### Search over pressure for a target lattice parameter a of Cu5AuSn6 (P-3m1)

For Cu5AuSn6 (P-3m1), the question is which pressure gives a lattice parameter a of 4.099 Å within 0.009 Å. Each run is a PBEsol calculation in SIESTA. Calculations are available only at 0, 2, 4 and 8 GPa.

First run: 0 GPa, giving 4.177 Å.
The last result is too high. As pressure usually shortens the lattice parameters, the next candidate is 2 GPa, whose run gives 4.150 Å.
The last two results, joined by a straight line, point to about 5.8 GPa. At 4 GPa, the nearest setting, the result is 4.124 Å.
The last step went the right way but not far enough, so 8 GPa is next. It gives 4.080 Å.
Between the neighbouring settings 4 GPa and 8 GPa, the result crosses the target of 4.099 Å, but both values miss the tolerance. Closest is 8 GPa, giving 4.080 Å. A straight line through the two results meets the target at roughly 6.3 GPa.